The search covers 10 crystals of three elements for a mean nearest-neighbour distance of 2.173 Å, within 0.020 Å. Each candidate is run separately with PBEsol in SIESTA 5.4.2.

The mean atomic mass of each candidate is already known:

\begin{tabular}{lr}
\hline
candidate & mean atomic mass (u) \\
\hline
TaWSi4 (P4/mmm) & 80 \\
SrZrO3 (cubic perovskite) & 45 \\
TiTaCo6 (P4/mmm) & 73 \\
AgBiO2 (P6\_3/mmc) & 87 \\
ZrNbNi2 (Pm) & 75 \\
Cu3Ag3Sn2 (R3m) & 94 \\
TaVH (Cm) & 78 \\
HfCrAs4 (Cm) & 88 \\
Li2AuBi (F-43m) & 105 \\
ZrHf3O8 (Pmmm) & 63 \\
\hline
\end{tabular}

Earlier results for crystals of three elements show that a higher mean atomic mass mostly goes with a larger mean nearest-neighbour distance, which guides the choice. Starting with TiTaCo6, the calculated mean nearest-neighbour distance is 2.502 Å. The result is too high. Next comes ZrHf3O8, whose mean atomic mass is lower (63 u). It gives 2.181 Å. That matches the target of 2.173 Å, so this is the crystal sought, found after two runs.